### Candidates among crystals of three elements for a specified band gap

This brief looks among 9 crystals of three elements for one with a band gap of 1.8 eV, with a tolerance of 0.1 eV. Runs use PBE+D3(BJ) in VASP 6.6.1, one candidate at a time. I used structures that had already been relaxed with PBEsol.

The table shows the mean atomic mass, which is known for all candidates.

| candidate | mean atomic mass (u) |
|---|---|
| Na2PbO2 (P2_12_12_1) | 57.0 |
| CsAgCl2 (P4/mmm) | 77.9 |
| GeSeS (P1) | 61.2 |
| ZnAl4Cu (I422) | 39.5 |
| Al2BiAs (R3m) | 84.5 |
| GaInAs2 (R3m) | 83.6 |
| Ga2SbAs (R3m) | 84.0 |
| Hg2P3Cl (C2/c) | 88.3 |
| CsB3H3 (Fm-3m) | 24.1 |

For crystals of three elements, earlier results show mean atomic mass and band gap mostly moving in opposite directions: a higher mean atomic mass usually means a smaller band gap. I pick candidates accordingly. I start with CsAgCl2, which gives 1.6 eV. Too low. I pick GeSeS, with a lower mean atomic mass of 61.2 u, and get 1.8 eV. The result is close enough to 1.8 eV. I take this crystal as the answer.